Screening crystals that contain germanium for a set minimum direct gap

Candidate by candidate, mBJ calculations in VASP test 12 crystals that contain germanium for a minimum direct gap within 0.20 eV of 4.78 eV. Before these calculations, PBEsol relaxes the crystal structures. We already know the mean atomic mass for all candidates. Here are the values.

| candidate | structure | mean atomic mass (u) |
|---|---|---|
| Mg2SiGeO6 | R3 | 24.5 |
| HfSiGeN4 | Cm | 47.9 |
| Mg2GeSnN4 | Pc | 37.0 |
| SiGeO4 | Pmmm | 27.5 |
| Y2SiGeO7 | Cm | 35.5 |
| Zn4SiGeO8 | I-4 | 35.0 |
| Cs3LiGe4 | Pnma | 87.0 |
| Mg3In2GeO8 | Cm | 35.9 |
| MgGeN2 | R3m | 31.2 |
| SiGe4SnN8 | Pm | 39.2 |
| Si3GeAs4SeO | P1 | 55.2 |
| Co2GeSeS2 | P2_1 | 55.6 |

Earlier data on crystals that contain germanium suggest that the mean atomic mass and the minimum direct gap move apart: a higher mean atomic mass mostly comes with a smaller minimum direct gap. The choice of candidates follows this.

First up is Cs3LiGe4, yielding 1.45 eV.

The result falls short. The next candidate, Co2GeSeS2, has a lower mean atomic mass of 55.6 u and yields 0.62 eV.

Co2GeSeS2 goes the wrong way, which shows that the mean atomic mass alone does not decide the outcome. We carry on. To raise the value, we try SiGeO4, with a mean atomic mass of 27.5 u, which is lower. It returns 4.73 eV.

This crystal fits the target, and the search finishes after three runs.